Problem: determine the pressure that gives AlN (wurtzite) a lattice parameter c of 4.9346 Å ± 0.0030 Å. Method: PBEsol, as run in Quantum ESPRESSO. Runs can be carried out at 0, 1.5, 3, 4.5 and 6 GPa, and at no other setting.

At 0 GPa, the starting point, the result is 4.9886 Å. The value so far is too high. Since pressure usually shortens the lattice parameters, the next setting is 3 GPa, which gives 4.9614 Å. A straight line through the last two points puts the target near 6.0 GPa. We run at 6 GPa, the nearest available setting, and obtain 4.9354 Å. This is within the tolerance, so the search ends.